The question is which of the 9 crystals of four elements reaches a maximum zone-centre phonon frequency without LO shift of 868.86 cm⁻¹ within 20.00 cm⁻¹. Each candidate gets its own calculation with PBEsol in VASP 6.6.1.

The table below gives the bulk modulus of each candidate, taken from earlier calculations.

```
candidate  structure  bulk modulus (GPa)
Mg2TiSiO6         Cm              117.14
MgZn2HgS4       P3m1               66.57
SrHfAl2O6     P4/mmm              206.81
LiBiTeSe      Pmn2_1               29.79
Y2Sc2InN5       C2/m              182.93
Mg2CdSeS2     Cmc2_1               55.77
AlInCu2S4      P-3m1               73.63
ZrHfGe2O8         Cm              183.41
TiAlCoAg        P4mm              144.84
```

Among crystals of four elements, those with a higher bulk modulus mostly have a higher maximum zone-centre phonon frequency without LO shift. Earlier results show this. The search uses it. The first calculation, for Y2Sc2InN5, gives 588.43 cm⁻¹. This is below the target. A candidate with a higher bulk modulus is needed, and SrHfAl2O6 (206.81 GPa) is chosen. It gives 863.30 cm⁻¹. This crystal matches the target. The search ends after two runs.